**Finding the pressure that gives AuSn8Sb (C222) a chosen lattice parameter a**

At what pressure does AuSn8Sb (C222) reach a lattice parameter a of 6.59 Å, to within 0.01 Å? Calculations with MACE-MPA-0 in MACE answer this. The set of possible runs is fixed: 0, 2, 4 and 8 GPa.

We start at 0 GPa, which gives 6.71 Å. The value so far is too high. Since pressure usually shortens the lattice parameters, the next run moves to 4 GPa, which gives 6.59 Å. That is within the tolerance, and the search is complete.